Among 13 crystals of the Cu3Au type, which one comes to a bulk modulus of 38.00 GPa, within 8.00 GPa? To find out, MACE-MPA-0 calculations are run in MACE, one crystal at a time. For each candidate, the mean nearest-neighbour distance is already available from earlier work. The table lists them.

```
candidate,mean nearest-neighbour distance (Å)
Pt3Sn,2.869
LuAl3,2.967
NaSn3,3.350
TiZn3,2.779
FeNi3,2.508
La3Sn,3.567
Au3Pd,2.905
GaPt3,2.788
MgGa3,2.979
LaSc3,3.396
PdIr3,2.738
Co3Tc,2.538
FePt3,2.765
```

To choose among the candidates, we use what earlier results show for crystals of the Cu3Au type: a larger mean nearest-neighbour distance mostly comes with a lower bulk modulus.

The first candidate is FeNi3, with a bulk modulus of 212.09 GPa.

Above the target. Next is LuAl3, with a mean nearest-neighbour distance of 2.967 Å, which is larger. The calculation gives 79.99 GPa.

The result is too high. We move to a crystal with a larger mean nearest-neighbour distance, MgGa3 (2.979 Å), which gives 46.57 GPa.

Since the value lies above the target, we take NaSn3, whose mean nearest-neighbour distance is larger at 3.350 Å. Its result is 42.01 GPa.

This crystal is the one that was looked for, so the search stops here.